### Tuning the band gap of SnSiO4 (Cmmm) by biaxial strain in the (010) plane

Calculations with PBE in Quantum ESPRESSO were used to determine the biaxial strain in the (010) plane for which SnSiO4 (Cmmm) reaches a band gap of 1.633 eV, within 0.040 eV. The available runs are restricted to 0, +1, +2 and +3 %, and intermediate settings were not computed.

The first run, at 0 %, gives 1.863 eV. With the first run at an extreme setting giving too high a value, there was only one way to go, and +2 % was run next, giving 1.385 eV. A straight line through the last two runs reaches the target at about +1.0 %. The nearest available setting is +1 %, which gives 1.624 eV. That is close enough to the target, 1.633 eV, and the search stops here after three runs.